Selecting one of the crystals of space group P3m1 that contain sulfur by its minimum direct gap

Among 12 crystals of space group P3m1 that contain sulfur, we seek one whose minimum direct gap is 2.6 eV, to within 0.1 eV. Each candidate is calculated in turn with PBEsol, using VASP. We begin from the values of formation energy found in earlier calculations, which are given for each candidate in the table.

| candidate | formation energy (eV/atom) |
|---|---|
| Zn3BeS4 | -0.8467 |
| Mg3Zn2CdS6 | -1.0616 |
| Mg3Se2S | -1.2726 |
| Zn5CdSe2S4 | -0.7168 |
| Be3CdSe2S2 | -0.7669 |
| CdPb2SeS2 | -0.5240 |
| Mg4Te2SeS | -1.0317 |
| Zn4Se3S | -0.6899 |
| LaScS3 | -1.9426 |
| Zn6Te2Se3S | -0.5581 |
| CaZn2Cd3S6 | -0.8441 |
| Zn5CdS6 | -0.7652 |

Earlier results for crystals of space group P3m1 that contain sulfur show that those with a higher formation energy mostly have a smaller minimum direct gap. This guides the choice of the next candidate. The first calculation, for Zn5CdSe2S4, yields a minimum direct gap of 1.3 eV. Too low a value calls for a lower formation energy. The next candidate is Mg3Se2S, at -1.2726 eV/atom, and it yields 2.6 eV. The value is within the tolerance of the target, and this crystal is the one sought.